The task: find the biaxial strain in the (010) plane at which Mn3Ga2Fe3 (Amm2) has a strain normal to the plane of 4.064 %, give or take 0.500 %. Calculations with PBEsol, run in Quantum ESPRESSO, will answer it. You cannot pick any value you like here. Runs are possible at -3, -1.5, +1.5 and +3 %, and at no other settings.

To begin, a run at +1.5 % yields -1.213 %.

So far the value is too low. Since a crystal that is stretched in a plane usually gets thinner across it, the next setting should lie on the side this points to, so we try -1.5 %. It gives 4.381 %. Since this lies within the tolerance, no further runs are needed.